Identifying a crystal with a given density of states near the Fermi level among films that contain vanadium

Sequential PBEsol calculations in the unnamed code are used to identify, among 14 films that contain vanadium, a crystal with a density of states near the Fermi level of 0.42 states/eV per atom within 0.03 states/eV per atom. Earlier calculations give the mean nearest-neighbour distance of each candidate:

```
candidate         crystal structure                     film  mean nearest-neighbour distance (Å)
VIr3(111)                Cu3Au type                    4.4 Å                                 2.49
Ti3V2Si10(001)                    –   11 Å, V at the surface                                 2.46
VInO3(001)                     Pnma                   10.4 Å                                 1.96
V8Pt(101)                    I4/mmm                    8.6 Å                                 2.44
V3CoRu2(110)                      –  13 Å, Co at the surface                                 2.46
Ti2VCN2(11-20)                 P3m1                    5.9 Å                                 1.96
VW3Si6Ge2(100)                 C2/m                    3.9 Å                                 2.47
V4Al2Fe5Co(101)                   –  11 Å, Co at the surface                                 2.34
V2CoRuGe2(100)               Pmn2_1                    5.7 Å                                 2.36
V2O3(0001)                     R-3c                    4.7 Å                                 1.81
V3Al2WC2(11-20)                P3m1                    4.4 Å                                 2.12
V2Mn5Fe3B10(100)                  –    7 Å, V at the surface                                 1.93
V3GeN(110)                     Cmcm                   11.5 Å                                 2.04
VAlCo2(110)                 Heusler                    8.0 Å                                 2.36
```

The selection is guided by earlier results for films that contain vanadium: in these, mean nearest-neighbour distance and density of states near the Fermi level mostly increase together.

1. The search starts with VW3Si6Ge2(100): 1.05 states/eV per atom.
2. The next candidate, VInO3(001), has a smaller mean nearest-neighbour distance of 1.96 Å, chosen because the last result was too high. Its result is 0.43 states/eV per atom.

With this result, the crystal matching the target of 0.42 states/eV per atom is found.